Calculations with VASP 6.6.1 at the PBEsol level are employed to determine the biaxial strain in its plane at which the band gap of ZrPtTe2Se2 (single layer) equals 0.33 eV within 0.02 eV. Because runs can be performed only at -1.5, 0, +1.5 and +3 %, the discussion that follows is confined to these settings.

At 0 %, the initial calculation yields 0.18 eV.

This value is too low, and since a single run cannot show which direction to take, a second run is made at +1.5 %, giving 0.32 eV. As this result falls within the tolerance around the target of 0.33 eV, the search stopped at this point.